For InSe (rock salt), we looked for the share of In replaced by Al at which the density was 5.411 g/cm³, give or take 0.100 g/cm³. We ran r2SCAN in VASP at one setting after another. We could only run calculations at 0, 25, 50, 75 and 100 %, so we limited the search to these settings.

Our first run was at 75 %. It gave 4.921 g/cm³.

The value was below the target, but a single run did not show the direction to move in. We tried 50 % next and got 5.432 g/cm³.

This was within the tolerance, so the search stopped here.

Interpolating between the runs, we estimated that exactly 5.411 g/cm³ would be reached at about 51.0 %.